**Finding the thickness of a film with (11-20) faces that gives NbN (WC type) a set mean nearest-neighbour distance**

The task was to find the thickness of a film with (11-20) faces that brought the mean nearest-neighbour distance of NbN (WC type) to 2.153 Å, within 0.002 Å. Calculations were done with SevenNet-0 in SevenNet. Runs were possible only at 4.4, 5.9, 7.3 and 8.8 Å.

We started at 4.4 Å, which gave 2.120 Å. Because the first run, at an extreme setting, already gave a value that was too low, the search could only move in one direction. 7.3 Å came next and gave 2.148 Å. The change was in the right direction but too small, so we went on to 8.8 Å, which gave 2.154 Å. This was within the tolerance, and the search ended after three runs.